## Screening films with (010) faces for a target surface energy

Which of 11 films with (010) faces has a surface energy within 0.04 J/m² of 0.41 J/m²? Candidates are calculated one by one with PET-MAD-S 1.6+D3(BJ) in UPET. For each candidate, the mean nearest-neighbour distance from earlier calculations is given below.

```json
[
  {"candidate": "Sc4AlInN6(010)", "crystal structure": "Cmmm", "film": "20.2 Å", "mean nearest-neighbour distance (Å)": 2.1377},
  {"candidate": "AlGa3P2N2(010)", "crystal structure": "Cm", "film": "8.8 Å", "mean nearest-neighbour distance (Å)": 2.0042},
  {"candidate": "Zn3SeS2(010)", "crystal structure": "Imm2", "film": "11.6 Å", "mean nearest-neighbour distance (Å)": 2.3048},
  {"candidate": "Sc2InN3(010)", "crystal structure": "Immm", "film": "9.1 Å", "mean nearest-neighbour distance (Å)": 2.2201},
  {"candidate": "Si2GeN4(010)", "crystal structure": "P2_1/m", "film": "7.4 Å", "mean nearest-neighbour distance (Å)": 1.6978},
  {"candidate": "ZnCd2Te3(010)", "crystal structure": "Imm2", "film": "6.7 Å", "mean nearest-neighbour distance (Å)": 2.6872},
  {"candidate": "PdPtTe4(010)", "crystal structure": "P2_1/c", "film": "10.2 Å", "mean nearest-neighbour distance (Å)": 2.6995},
  {"candidate": "Li3Zn2SbO6(010)", "crystal structure": "C2/m", "film": "9.0 Å", "mean nearest-neighbour distance (Å)": 1.9936},
  {"candidate": "In3Sb2P(010)", "crystal structure": "Imm2", "film": "20.1 Å", "mean nearest-neighbour distance (Å)": 2.6411},
  {"candidate": "AlGa3Bi2As2(010)", "crystal structure": "Cm", "film": "8.6 Å", "mean nearest-neighbour distance (Å)": 2.5146},
  {"candidate": "InAgS2(010)", "crystal structure": "Pna2_1", "film": "12.3 Å", "mean nearest-neighbour distance (Å)": 2.4566}
]
```

The candidates are films with (010) faces. For such films with (010) faces, earlier results link a larger mean nearest-neighbour distance with a lower surface energy in most cases. The choice relies on this link. In3Sb2P(010) is calculated first and gives 0.57 J/m². The result is too high, so the next candidate has a larger mean nearest-neighbour distance: PdPtTe4(010), at 2.6995 Å. It gives 0.40 J/m². The result matches the target of 0.41 J/m² within the tolerance, so this crystal is the one sought.